**Selection of a crystal from films that contain cadmium by its ionisation energy**

Which of 14 films that contain cadmium reaches an ionisation energy of 6.712 eV? A deviation of up to 0.080 eV is accepted. The candidates are calculated one after the other, using HSE06 in VASP. The crystal structures had been relaxed with PBEsol before these calculations.

The following table gives the band gap of the candidates. These values come from earlier calculations.

| candidate | crystal structure | film | band gap (eV) |
|---|---|---|---|
| Rb2CdCl4(100) | I4/mmm | 13.0 Å | 4.5 |
| CaCd2As2(11-20) | P-3m1 | 6.6 Å | 0.8 |
| CdHgSeS(11-20) | R3m | 4.2 Å | 2.5 |
| MgCdTeS(11-20) | R3m | 8.6 Å | 2.8 |
| Cd4Se3S(10-10) | – | 15 Å, S at the surface | 2.1 |
| CdCN2(110) | I-42d | 6.9 Å | 3.8 |
| CdZnS2(11-20) | R3m | 7.9 Å | 3.1 |
| Cd2PCl(11-20) | P3m1 | 4.3 Å | 2.8 |
| ZnCd2SeS2(100) | Imm2 | 4.1 Å | 3.2 |
| CdSb(001) | Pbca | 8.5 Å | 1.2 |
| Cd2HgSeS2(11-20) | P3m1 | 6.3 Å | 2.3 |
| MnCdTe2(11-20) | P3m1 | 9.0 Å | 2.1 |
| HgCdTe2(11-20) | P3m1 | 9.2 Å | 1.9 |
| Zn3CdHgS5(11-20) | R3m | 3.9 Å | 3.2 |

The choice of candidates relies on earlier results for films that contain cadmium. There, the ionisation energy mostly rises with the band gap. Those with a larger band gap mostly have a higher ionisation energy.

Run 1: CdHgSeS(11-20). Result: 6.147 eV. The result falls short. The search moves to a larger band gap. The candidate is ZnCd2SeS2(100), at 3.2 eV. The result is 6.490 eV. By a straight line through the last two points, the target needs a band gap of about 3.7 eV. Of the remaining crystals, CdCN2(110) is closest with 3.8 eV. It yields 6.737 eV. This is the crystal looked for. The search concludes.